We calculate the band gap of Nb2MoO8 (Cmm2) with PBEsol in GPAW at several values of the biaxial strain in the (001) plane until it equals 1.17 eV within 0.03 eV. Only the settings 0, +1, +2 and +3 % are available for runs.

The run at +1 % comes out at 1.22 eV.
Too high, but which way to go is not yet known. At +2 %: 1.09 eV.
Between neighbouring settings +1 % and +2 % the result passes 1.17 eV without coming within the tolerance. Best: +1 %, 1.22 eV. Interpolated estimate: about +1.4 %.